Target: a minimum direct gap of 0.66 eV ± 0.01 eV for Cd4TeSe2S (Pmm2). Parameter varied: strain along [100] under uniaxial stress. Method: r2SCAN, VASP. Calculations can be carried out at the following settings only: -3, -1.5, 0, +1.5 and +3 %.

Run 1, at -1.5 %, gives 0.75 eV. Above target, direction unknown. Second run at 0 %: 0.83 eV. Estimate (straight line through the last two runs): about -3.2 %. Next run at -3 %, nearest available. Result: 0.66 eV. This meets the target of 0.66 eV within the tolerance, and the search stops here.